We want to find the biaxial strain in the (0001) plane at which TiMo3Te4Se4 (P3m1) has an in-plane stress of 2.760 GPa, within 0.300 GPa. The runs are done with PBE+D3(BJ) in VASP. Keep in mind that calculations are available only at -2, -1, +1 and +2 %, so the answer has to be one of these settings.

We start at -2 % and obtain -3.445 GPa. So far the result is too low. Recall that more stretching needs more tensile stress. Following that, we try -1 % next and obtain -1.664 GPa. The last step went the right way but not far enough, so we go further, to +1 %. This gives 1.533 GPa. The linear estimate through the last two runs is about +1.8 %. At +2 %, the nearest setting available, the result is 2.940 GPa. The target is met within the tolerance, and the search is complete.

Below, the runs described above are listed in the order in which they were carried out.

\begin{tabular}{lr}
\hline
strain (\%) & in-plane stress (GPa) \\
\hline
-2 & -3.445 \\
-1 & -1.664 \\
1 & 1.533 \\
2 & 2.940 \\
\hline
\end{tabular}